The aim is to find the share of Te replaced by Se at which the lattice parameter c of GaInTe2 (P2/m) reaches 10.1497 Å, within 0.0200 Å. Calculations with PBE in VASP are used. Results can be obtained for 0, 16.7, 50, 83.3 and 100 %, but not for intermediate or other settings.

Starting at 0 %, the result is 10.5049 Å. With the value of the first run too high at the extreme setting, the search can proceed in one direction only. It continues with 16.7 %, giving 10.4194 Å.

Fitting a straight line to the last two runs puts the target near 69 %. At 83.3 %, the nearest available setting, the result is 10.1495 Å. The result meets the target of 10.1497 Å within tolerance, so the search stops here, after three runs.